# Adjusting the share of Ag replaced by Na to reach a set lattice parameter a in LiAgS (half-Heusler)

We sought the share of Ag replaced by Na at which the lattice parameter a of LiAgS (half-Heusler) reaches 6.01 Å to within 0.01 Å, using PBE calculations in VASP. Runs are available at 0, 25, 50, 75 and 100 % and at no other settings.

The first run was performed at 100 % and gave 6.21 Å.

An extreme setting was used for the first run, and its value exceeded the target. The remaining candidates therefore all lay to one side of it. Moving to 75 % gave 6.15 Å.

From a linear estimate through the last two runs, the target should be reached at roughly 17 %. At 25 %, the closest accessible setting, the value was 6.05 Å.

A straight line through the last two points reaches the target at about 5 %. The nearest available setting is 0 %, which gave 6.01 Å.

With this value inside the tolerance, the search was concluded.